Matching a chosen maximum zone-centre phonon frequency without LO shift within crystals that contain germanium

The search covers 11 crystals that contain germanium, looking for a maximum zone-centre phonon frequency without LO shift of 142.2 cm⁻¹ give or take 20.0 cm⁻¹. Each candidate is calculated in turn, with PET-MAD-S 1.6 in UPET 0.3.1.

Earlier calculations give the volume per atom of each candidate, as listed below.

| candidate | structure | volume per atom (Å³) |
|---|---|---|
| Ge6Te2SeS3 | C2/m | 23.039 |
| Ti2V2Si3Ge | Pm | 14.155 |
| Si7Ge | P3m1 | 20.490 |
| GeSn4Te4Se | I4mm | 30.714 |
| Si3Ge4Pb2C | R3m | 22.783 |
| MgGeN2 | R3m | 11.938 |
| SiGeSn2 | P-4m2 | 28.168 |
| Pt7Si2Ge2 | P3m1 | 16.569 |
| Hf4PdPt3Ge4 | P-43m | 19.062 |
| TaWSi3Ge | Cm | 14.257 |
| Mg4SiGe | R-3m | 21.297 |

Among crystals that contain germanium, a larger volume per atom has mostly gone with a lower maximum zone-centre phonon frequency without LO shift in earlier results. The search uses this as a guide, within crystals that contain germanium.

MgGeN2 is calculated first and gives 854.2 cm⁻¹.

Too high. The next candidate should have a larger volume per atom, so GeSn4Te4Se (30.714 Å³) is tried. It gives 141.8 cm⁻¹.

This is the crystal that was looked for, so the search ends here.